We sought the crystal among 8 single layers whose band gap is 1.577 eV, within 0.050 eV. The band gap was calculated for one candidate at a time with PBE+D3 in Quantum ESPRESSO. The table below lists the mean nearest-neighbour distance of each candidate, taken from earlier calculations.

| candidate | mean nearest-neighbour distance (Å) |
|---|---|
| HgGeCl6 | 2.385 |
| Al2SeS | 2.392 |
| Ga2SeS | 2.416 |
| SnS2 | 2.591 |
| InTe | 2.828 |
| In2SeS | 2.603 |
| AlN | 1.805 |
| MgCl2 | 2.519 |

Earlier results for single layers show that those with a larger mean nearest-neighbour distance mostly have a smaller band gap. This trend guides the choice of candidates.

The first candidate was MgCl2, with a band gap of 6.014 eV. With the result above the target, we turned to InTe, whose mean nearest-neighbour distance of 2.828 Å is larger. It yielded 1.462 eV. With the result below the target, we turned to In2SeS, whose mean nearest-neighbour distance of 2.603 Å is smaller. It yielded 1.622 eV. It is therefore the crystal that was looked for. The search required three runs.